# Screening films that contain strontium by surface energy

Which of 11 films that contain strontium has a surface energy of 1.40 J/m², within 0.06 J/m²? We calculate the surface energy with PBEsol in Quantum ESPRESSO 7.5, one candidate at a time. From earlier calculations, each candidate has the following mean nearest-neighbour distance:

```
candidate,crystal structure,film,mean nearest-neighbour distance (Å)
BaSrZr2O6(100),I-42m,5.8 Å,2.1010
Rb5Sr2Bi3(100),I4/mmm,11.7 Å,3.5492
SrMgO2(001),Pnma,10.8 Å,2.0893
Sr2AlPd2(100),Fdd2,10.2 Å,2.7138
CsSrBr3(100),Pnma,12.6 Å,3.0662
BaSrI2F2(11-20),R-3m,8.5 Å,2.8205
SrCaNi4As4(010),C2/m,6.1 Å,2.4360
SrB6(110),Pm-3m,5.9 Å,1.8518
SrRuO3(001),Pnma,8.3 Å,2.0262
SrSiN2(010),P2_1/c,10.9 Å,1.9067
SrWO4(001),I4_1/a,8.9 Å,1.9142
```

Earlier results on films that contain strontium point to a trend: where the mean nearest-neighbour distance is larger, the surface energy is mostly lower. This trend guides the choice.

First we calculate SrWO4(001), which gives a surface energy of 0.47 J/m². Since the value lies below the target, we move to a smaller mean nearest-neighbour distance and take SrB6(110), at 1.8518 Å. It yields 2.97 J/m². Too high. A larger mean nearest-neighbour distance should help, so we try SrSiN2(010) (1.9067 Å) and get 1.61 J/m². The three runs do not produce a match. We expect the wanted crystal to have a mean nearest-neighbour distance between 1.9067 Å and 1.9142 Å, based on the results so far and the guiding rule, yet no untried candidate falls between these values. The closest result remains 1.61 J/m², for SrSiN2(010).